## Data on NiF2 (rutile): minimum direct gap versus biaxial strain in the (001) plane

The aim here is to find the biaxial strain in the (001) plane at which the minimum direct gap of NiF2 (rutile) reaches 1.158 eV within 0.004 eV, using PBEsol calculations in the unnamed plane-wave code. Runs are available at -1.6, -0.8, 0, +0.8 and +1.6 % and at no other settings, which means the setting in question can only be one of these.

At +1.6 %, the first value obtained is 1.115 eV.

The first run sat at one end of the available settings, and its value came out too low. That left settings on one side only, so the search moved to 0 %, which gave 1.160 eV.

The run at 0 %, with 1.160 eV, meets the target of 1.158 eV, and the search ends after two runs.

By interpolation between the runs, exactly 1.158 eV would fall at about +0.071 %.